**Crystals that contain hydrogen: picking a crystal with the desired volume per atom**

The target is a volume per atom of 53.86 Å³, with a tolerance of 0.40 Å³, among 10 crystals that contain hydrogen. Each candidate is calculated separately with PBE in VASP 6.6.1. The mean atomic mass is already known for every candidate and is listed below.

\begin{tabular}{lr}
\hline
candidate & mean atomic mass (u) \\
\hline
InH (P4/nmm) & 57.9 \\
Zr3H2 (P6mm) & 55.1 \\
TiB2H2 (P6/mmm) & 14.3 \\
Li2H7 (C2/m) & 2.3 \\
BaH4 (P-6m2) & 28.3 \\
Rb2ZrH4 (P4mm) & 38.0 \\
Cs2H (rutile) & 88.9 \\
TiH2Cl (P4/mmm) & 21.3 \\
TiH5 (Pmmm) & 8.8 \\
Zn4H (P-43m) & 52.5 \\
\hline
\end{tabular}

In earlier results for crystals that contain hydrogen, the mean atomic mass and the volume per atom mostly rise together. A higher mean atomic mass therefore points to a larger volume per atom, and that guides the choice.

Starting with TiH5, the calculated volume per atom is 9.50 Å³. To bring the value up, the next candidate has a higher mean atomic mass: InH (57.9 u). The result is 16.65 Å³. The last result lies below the target. Going to a higher mean atomic mass, the choice is Cs2H with 88.9 u, giving 53.88 Å³. That matches the target within the tolerance, so the search stops with this crystal.